We search among 8 films with (11-20) faces for one whose electron affinity equals 4.83 eV to within 0.07 eV. Each candidate is calculated in turn, using PBEsol in VASP. Before these calculations, the crystal structures had been relaxed with a different method, namely PBE.

Earlier calculations give the band gap of each candidate, and these values are listed in the table below.

| candidate | crystal structure | film | band gap (eV) |
|---|---|---|---|
| KYS2(11-20) | R-3m | 8.1 Å | 2.5 |
| LiGaSe2(11-20) | R3m | 12.2 Å | 0.9 |
| CuAgCl2(11-20) | P3m1 | 3.9 Å | 1.4 |
| CaCuP(11-20) | P6_3/mmc | 8.1 Å | 0.7 |
| AlInAsP(11-20) | R3m | 6.2 Å | 0.5 |
| Pb2SeS(11-20) | R-3m | 4.3 Å | 1.6 |
| AlN(11-20) | wurtzite | 7.8 Å | 2.6 |
| AlBPN(11-20) | P3m1 | 6.3 Å | 1.8 |

The choice of candidates is guided by what earlier results show for films with (11-20) faces, namely that those with a larger band gap mostly have a smaller electron affinity.

For the first candidate, Pb2SeS(11-20), the electron affinity is found to be 3.21 eV. Since the value lies below the target, we turn to a crystal with a smaller band gap, namely AlInAsP(11-20) with 0.5 eV, and obtain 4.81 eV. The calculation for AlInAsP(11-20) gives 4.81 eV, which meets the target of 4.83 eV. In total, two runs were needed.